Objective: an ionisation energy of 6.70 eV ± 0.02 eV for LiCl (rock salt), reached by adjusting the thickness of a film with (110) faces. Method: rSCAN, run in GPAW 26.7.0. The crystal structures were relaxed with PBEsol beforehand. Runs can only be made at the following settings: 5.4, 9, 12.6 and 16.1 Å.

The first run, at 16.1 Å, gives 7.06 eV. With 9 Å, the next run gives 6.98 eV. This follows from the first run, which used the outermost setting and returned a value that was too high, so only one side of the range was left to search. The change was in the right direction but too small, so 5.4 Å is run next and gives 6.71 eV. That meets the target of 6.70 eV within the set tolerance, so no further runs are needed.

The table below lists all runs described above, in the order in which they were made.

| thickness (Å) | ionisation energy (eV) |
|---|---|
| 16.1 | 7.06 |
| 9 | 6.98 |
| 5.4 | 6.71 |